We want to find the pressure that brings the Fermi velocity of Cr2AsP (P-6m2) to 3.018 ×10⁵ m/s, with a tolerance of 0.020 ×10⁵ m/s, using optB88-vdW calculations in SIESTA. The calculations were done on structures relaxed beforehand with a separate method, PBE. In this exercise the calculations can be carried out only at the settings 0, 1.5, 3, 4.5 and 6 GPa, so the answer must be chosen from among these values.

Our first run is made at 3 GPa, and it gives 3.199 ×10⁵ m/s. That lies too high, but with only one result we cannot yet tell which way to move. A second run at 6 GPa gives 2.946 ×10⁵ m/s. A linear estimate from the last two points puts the target at roughly 5.1 GPa, so the next run is at 4.5 GPa, the nearest setting we can use. It yields 3.061 ×10⁵ m/s. The target of 3.018 ×10⁵ m/s falls between the results for 4.5 GPa and 6 GPa, two neighbouring settings, and neither of these results lies within the tolerance. The nearer is 4.5 GPa, at 3.061 ×10⁵ m/s. If the result changed linearly between the two settings, the target would be reached at about 5.1 GPa.